Screening crystals that contain nitrogen for a given effective electron mass

To find an effective electron mass of 0.804 mₑ, within 0.010 mₑ, among 11 crystals that contain nitrogen, I ran rev-vdW-DF2 calculations in CP2K 2026.2 for one candidate after another.

Earlier calculations provide the minimum direct gap for every candidate, as shown in the following table.

```
candidate,structure,minimum direct gap (eV)
Sr2ZnN2,I4/mmm,0.73
Sc2Al2GaN5,C2/m,1.59
ScAlN2,R-3m,2.57
YAl2InN4,P-42m,1.74
Al2Ga3InN6,P31m,1.92
ZrSiGe4N8,C2/m,0.64
YScAl4N6,Cm,2.80
B2PN,C2/m,1.09
AlIn3N4,R-3m,0.56
ScInN2,R3m,0.89
ScGaN2,R-3m,2.68
```

For crystals that contain nitrogen, previous results indicate that the minimum direct gap and the effective electron mass tend to rise together: where the minimum direct gap is larger, the effective electron mass is mostly larger as well. This informs the order of candidates.

The calculation for ZrSiGe4N8, the first candidate, gives 0.167 mₑ. Since the result is below the target, I chose a crystal with a larger minimum direct gap, namely YScAl4N6 (2.80 eV), which gave 0.802 mₑ. This crystal is accordingly the one that was being looked for, and no further candidates need to be examined.